It is to be determined at which pressure a mean nearest-neighbour distance of 2.123 Å ± 0.002 Å is obtained for HfTiVN3 (P3m1). r2SCAN calculations are run in VASP 6.6.1 for this. The runs are restricted to 0, 4, 8 and 16 GPa.

The first run is made at 0 GPa, and 2.134 Å is obtained.

Because pressure usually brings the atoms closer together, a value that is too high indicates on which side the next setting should lie. The setting 4 GPa was taken and yielded 2.124 Å.

The target of 2.123 Å is reached within the tolerance. No further settings were tried.